Which of the crystals of space group I-4m2 that contain aluminium has the mean nearest-neighbour distance we want?

The search here runs through 11 crystals of space group I-4m2 that contain aluminium, looking for a mean nearest-neighbour distance of 2.752 Å within 0.020 Å. Each candidate is calculated in turn with SevenNet-0, using SevenNet.

Each candidate comes with a known mean atomic mass, shown in the following table.

| candidate | mean atomic mass (u) |
|---|---|
| Al3Sb2P | 59.24 |
| Al2GaAs3 | 58.08 |
| TaAl2Ru | 84.00 |
| TiAl2Ir | 73.51 |
| AlIn2Sb3 | 103.65 |
| AlIn6As7 | 88.60 |
| AlIn2P3 | 58.26 |
| AlGa2P3 | 43.23 |
| AlGa2As3 | 65.20 |
| TiNbAl2 | 48.68 |
| ScAl2N3 | 23.49 |

Earlier results for crystals of space group I-4m2 that contain aluminium show that those with a higher mean atomic mass mostly have a larger mean nearest-neighbour distance as well, which helps guide the choice.

Starting with Al3Sb2P, the calculation gives 2.544 Å. To bring the value up, a crystal with a higher mean atomic mass is chosen: TaAl2Ru, at 84.00 u. It gives 2.782 Å. A straight line through the last two results puts the target at a mean atomic mass of about 80.88 u. Of the candidates left, TiAl2Ir comes nearest (73.51 u), and it gives 2.757 Å. This crystal fits, and the search ends here.